Target: a transverse speed of sound of 3.044 km/s within 0.050 km/s. Candidates: 10 crystals that contain zinc. Calculations: PBEsol, VASP 6.6.1, one at a time. Values of volume per atom from earlier calculations are as follows.

```
candidate   structure  volume per atom (Å³)
ZnSiSbAs   I2_12_12_1                  24.2
Zn2BeSeS2        Imm2                  18.4
MgZnSi2S6          P1                  21.3
Na2ZnSnO4        C2/m                  11.5
Rb2K2ZnP2         R3m                  35.3
Zn3CdO4         Pm-3m                  10.7
Zn2HgSe2S       I-4m2                  23.3
Sc3Zn      Cu3Au type                  20.4
ZrZnIr2       Heusler                  15.4
MgZnF4         I4_1md                  11.3
```

Earlier results for crystals that contain zinc show that those with a larger volume per atom mostly have a lower transverse speed of sound. This guides the choice among the candidates.

First candidate: Rb2K2ZnP2, with a transverse speed of sound of 1.773 km/s.

Too low, so a crystal with a smaller volume per atom is next: Zn2BeSeS2, with volume per atom 18.4 Å³. It gives 3.068 km/s.

The result matches the target 3.044 km/s, so this is the crystal looked for. The search stops after two runs.